Reaching a target mean nearest-neighbour distance in B2TeS2 (I4_1md) by adjusting the pressure

The target is a mean nearest-neighbour distance of 1.992 Å for B2TeS2 (I4_1md), with a tolerance of 0.002 Å. Runs with PBEsol in CP2K are made at different values of the pressure until it is met. Runs can be carried out at 0, 1.5, 3 and 4.5 GPa, and at no other setting.

The search begins at 4.5 GPa, which yields 1.980 Å.

Because pressure usually brings the atoms closer together, the search can respond to a value that is too low in a definite way. It continues with 1.5 GPa. That run gives 1.995 Å.

Since the target falls between the values at 1.5 GPa and 4.5 GPa, the next setting is 3 GPa. The result is 1.987 Å.

The neighbouring settings 1.5 GPa and 3 GPa bracket the target of 1.992 Å. Neither result lies within the tolerance. The closer of the two is 1.5 GPa, with 1.995 Å. A straight line between the two results reaches the target at about 2.1 GPa.